Among 10 crystals that contain sodium, we look for one with a formation energy of -0.6825 eV/atom, within 0.0900 eV/atom, calculating the formation energy with PBEsol in VASP for one candidate at a time.

The volume per atom of each candidate is known from earlier calculations and is listed below.

```
candidate                  volume per atom (Å³)
NaTlTe2 (I-4m2)                           30.48
NaIrS2 (P-3m1)                            17.82
NaAg2SbTe4 (I-42m)                        34.30
Na3SbSe4 (I-43m)                          25.31
NaLi2N3O6 (Imm2)                          11.16
NaLa2TaO6 (P2_1/c)                        13.71
NaCuICl (P4/mmm)                          23.02
Na3Li3Br2Cl4 (C2/m)                       20.49
NaNbO3 (cubic perovskite)                 12.25
KNa4CuSb2 (R-3m)                          27.93
```

Among crystals that contain sodium, a larger volume per atom has mostly gone together with a higher formation energy in earlier results. This trend guides which candidate we try next.

We begin with Na3Li3Br2Cl4, whose formation energy comes out at -1.7708 eV/atom. The value lies below the target, so we move to NaTlTe2, whose larger volume per atom of 30.48 Å³ should help. It gives -0.2787 eV/atom. From a linear estimate based on the last two results, the target corresponds to a volume per atom near 27.78 Å³. The closest remaining candidate is KNa4CuSb2 (27.93 Å³), which yields -0.3313 eV/atom. The result exceeds the target, which points to a smaller volume per atom. We therefore take Na3SbSe4 (25.31 Å³) and obtain -0.7043 eV/atom. This is within the tolerance of the target value, so this crystal is the one we were looking for, found after four runs.